The pressure at which the maximum zone-centre phonon frequency without LO shift of Rb2S (antifluorite) equals 160.81 cm⁻¹ within 2.00 cm⁻¹ is sought. Calculations are carried out with PBEsol in VASP. No setting other than 0, 1, 2 and 3 GPa can be used in a run.

The first run is made at 0 GPa and gives 145.51 cm⁻¹.

With the first run made at a limit of the range and its value too low, settings on only one side are left for consideration. 1 GPa is selected next. The result is 161.45 cm⁻¹.

This is within the tolerance around the target of 160.81 cm⁻¹, and the search is ended after two runs.